The question here is which share of Mn replaced by Re gives MnInNi2 (Heusler) a net spin moment per atom of 1.081 μB, within 0.030 μB, and we settled it with PBE calculations in VASP 6.6.1. The available runs are restricted to 0, 25, 50, 75 and 100 %, and intermediate settings were not computed.

The search began at 100 %, where the value is 0.392 μB. With the first run at an extreme setting giving too low a value, there was only one way to go, and 50 % was run next, giving 0.592 μB. The last step helped but did not go far enough, so 0 %, further along, came next and gave 1.067 μB. With this the target of 1.081 μB is met within the tolerance, and the search is complete.